From 13 crystals that contain zinc, find one with a volume per atom of 14.9 Å³, to within 0.7 Å³. Candidates are calculated singly with r2SCAN in VASP. The mean atomic mass of each candidate is already known:

| candidate | structure | mean atomic mass (u) |
|---|---|---|
| MgZn3O4 | I-42m | 35.6 |
| Cu2ZnSnSe4 | Amm2 | 78.4 |
| ZnGa2Se4 | I-4 | 74.4 |
| ZnPbSe2 | R-3m | 107.6 |
| ZnPb3SeS3 | Pm | 107.8 |
| ZnCdHgS3 | Cm | 79.1 |
| Cu2ZnSnS4 | Ama2 | 54.9 |
| ZnCd5Te6 | P31m | 116.1 |
| TiZn2Co | Heusler | 59.4 |
| Li3Zn2 | R-3m | 30.3 |
| Zn7HgTe7Se | Pm | 101.9 |
| ZnTe | P6_222 | 96.5 |
| ZnAl4CdSe8 | C2 | 65.5 |

Since earlier results for crystals that contain zinc mostly pair a higher mean atomic mass with a larger volume per atom, this trend directs the search. Candidate one, ZnAl4CdSe8, has a volume per atom of 25.1 Å³. The result lies above the target, so Li3Zn2, whose mean atomic mass is lower at 30.3 u, is tried. It gives 14.8 Å³. Since this result meets the target within the tolerance, this crystal is the answer.